### Change in volume per atom of ZrNCl (R-3m) as a function of pressure

This search determines the pressure that brings the change in volume per atom of ZrNCl (R-3m) to -8.4 % (tolerance 0.3 %). Each run is a PET-OMat-S+D3(BJ) calculation in UPET 0.3.1. Runs are available only at 1.5, 3, 4.5 and 6 GPa.

We begin at 1.5 GPa and obtain -3.1 %.

The first result, obtained at the outermost setting, exceeds the target. All remaining settings therefore lie in one direction, and the next run, with 4.5 GPa, gives -7.0 %.

A straight line through the last two runs reaches the target at about 5.6 GPa. The nearest available setting, 6 GPa, gives -8.4 %.

This meets the target of -8.4 % within the allowed deviation. No further runs are needed.